The search covers 10 crystals that contain molybdenum, with a target formation energy of −0.43 eV/atom and a tolerance of 0.07 eV/atom. Calculations are made with PBEsol in VASP, one candidate at a time.

For each candidate, the mean nearest-neighbour distance from previous calculations is shown in the table below.

| candidate | mean nearest-neighbour distance (Å) |
|---|---|
| TiMo3C4 (C2/m) | 2.14 |
| YInMoGeS8 (I-4m2) | 2.29 |
| TaW2MoP4 (Cm) | 2.45 |
| W2MoO9 (P4/mmm) | 1.90 |
| Mo3As2P (R32) | 2.49 |
| CoWMo2 (C2/m) | 2.56 |
| Ca2NiMoO6 (Fm-3m) | 2.07 |
| FeMoB2 (Pmc2_1) | 1.98 |
| Mg2MoN2F (P-6m2) | 2.00 |
| Zr2WMoN4 (Cm) | 2.19 |

For crystals that contain molybdenum, earlier calculations indicate that the formation energy is mostly higher where the mean nearest-neighbour distance is larger. Candidates are selected with this in mind.

For Ca2NiMoO6, the first candidate, the formation energy comes out as −2.24 eV/atom. This is too low, so a crystal with a larger mean nearest-neighbour distance is taken next: CoWMo2, with 2.56 Å. It gives 0.17 eV/atom. A straight line through the last two points meets the target at a mean nearest-neighbour distance of about 2.44 Å. The nearest remaining crystal is TaW2MoP4 (2.45 Å), which gives −0.68 eV/atom. The linear estimate based on the last two results is a mean nearest-neighbour distance of 2.48 Å. Mo3As2P, with 2.49 Å, is the closest candidate left, and −0.43 eV/atom is obtained. This matches −0.43 eV/atom within the tolerance, so the search is concluded with this crystal.